This search determines which of 12 films with (11-20) faces that contain germanium reaches an electron affinity of 2.966 eV within 0.060 eV. The electron affinity is obtained with HSE06@PBE in GPAW, for one candidate per run. Structures used in these calculations had been relaxed with r2SCAN. Earlier calculations give the following values of band gap for the candidates.

| candidate | crystal structure | film | band gap (eV) |
|---|---|---|---|
| GeSnSeS(11-20) | R3m | 4.0 Å | 1.7 |
| SiGe(11-20) | wurtzite | 9.8 Å, H-capped | 1.9 |
| MgGeN2(11-20) | R3m | 8.0 Å | 1.9 |
| Si3Ge(11-20) | R3m | 11.6 Å, H-capped | 1.6 |
| GeSnTeSe(11-20) | R3m | 4.2 Å | 1.4 |
| CsGeCl3(11-20) | R3m | 7.7 Å | 4.1 |
| Ge2SnTe2Se(11-20) | P3m1 | 6.3 Å | 1.1 |
| CdGeO3(11-20) | R-3c | 5.3 Å | 2.7 |
| GeTe(11-20) | R3m | 10.4 Å | 1.0 |
| SiGe3(11-20) | R3m | 4.0 Å, H-capped | 2.8 |
| Si3Ge2Sn(11-20) | P3m1 | 4.0 Å, H-capped | 2.7 |
| GeSn2Te2Se(11-20) | P3m1 | 8.5 Å | 1.1 |

Earlier results for films with (11-20) faces that contain germanium show that those with a larger band gap mostly have a smaller electron affinity. This guides the choice of candidates. Candidate 1: Si3Ge(11-20). Calculated electron affinity: 3.346 eV. Above target. Selecting a larger band gap: SiGe(11-20), band gap 1.9 eV, result 2.985 eV. The value lies within the tolerance around the target of 2.966 eV, so this crystal is the one sought.